The task is to find out at which pressure the density of NbAl4Mo (P2) equals 5.26 g/cm³, within 0.02 g/cm³, using calculations with PBE in the unnamed code. The available settings are 0, 2.5, 5, 7.5 and 10 GPa, and runs can only be done at these values.

The first run, at 0 GPa, gives 5.07 g/cm³.

Our result is too low, so we need to move the setting. We know that pressure raises the density. That points us to 2.5 GPa, which gives 5.16 g/cm³.

A straight line through the last two runs reaches the target at about 5.3 GPa. The nearest setting available is 5 GPa, and it gives 5.25 g/cm³.

We have hit the target of 5.26 g/cm³ closely enough, so no more runs are needed. In total the search took three runs.

The table below lists every run described above, in the order in which it was made.

| pressure (GPa) | density (g/cm³) |
|---|---|
| 0 | 5.07 |
| 2.5 | 5.16 |
| 5 | 5.25 |